Here we search among 12 crystals of space group P3m1 for a minimum direct gap of 1.97 eV. A result within 0.08 eV counts as a match. We calculate the candidates one after another with HSE06 in VASP. These calculations did not relax the structures themselves. The structures had already been relaxed with PBE. The table below lists the mean atomic mass of each candidate, which is already known:

| candidate | mean atomic mass (u) |
|---|---|
| CdHgS2 | 94 |
| Mg2PCl | 29 |
| ZnHgSnTe3 | 128 |
| Ba2SrTi3O9 | 43 |
| AlBPN | 21 |
| Ba2TeO | 105 |
| Si3Ge13 | 64 |
| CdPbTe2 | 144 |
| ZnPbTe2 | 132 |
| Al3As2P | 44 |
| HgPbTe2 | 166 |
| AlB2AsP2 | 31 |

Earlier results for crystals of space group P3m1 show that those with a higher mean atomic mass mostly have a smaller minimum direct gap. We can use this to guide our choice among the candidates.

First we take Ba2SrTi3O9, for which the minimum direct gap is 4.06 eV. To bring the value down, a crystal with a higher mean atomic mass is needed. CdPbTe2, with a mean atomic mass of 144 u, gives 1.94 eV. Because this result is within the tolerance, this crystal is the one we were looking for.